We have 13 crystals that contain mercury and want one with a band gap of 1.186 eV, give or take 0.050 eV. The band gap is calculated with mBJ, using VASP 6.6.1, for one crystal at a time. Before these calculations, the structures had been relaxed with PBEsol, which is not the method used for the values here. To guide the search we use the mean atomic mass, already known for each candidate and listed below.

| candidate | structure | mean atomic mass (u) |
|---|---|---|
| Mg2CdHgTe4 | Cm | 109.00 |
| HgS | zinc blende | 116.33 |
| HgCdSe2 | R3m | 117.74 |
| ZnHg3Te4 | P-43m | 147.19 |
| MgZnHgS3 | P3m1 | 64.41 |
| CdHg2S3 | P3m1 | 101.63 |
| MgHgSe2 | P3m1 | 95.71 |
| Zn2HgTe3 | P3m1 | 119.02 |
| CdHg2Te3 | P3m1 | 149.40 |
| Hg2Pb2Te2SeS | Pmm2 | 147.73 |
| Lu2HgS4 | spinel | 96.97 |
| CdHg2Se3 | P3m1 | 125.08 |
| ZnHgTeSe | Pmm2 | 118.14 |

Among crystals that contain mercury, a higher mean atomic mass has mostly gone with a smaller band gap in earlier results. This tells us where to look first.

The first candidate is HgS, and its band gap comes out as 0.672 eV. We fell short, so next comes MgHgSe2, whose mean atomic mass of 95.71 u is lower. Its result is 1.193 eV. So this crystal fits the target within the tolerance, and we stop here.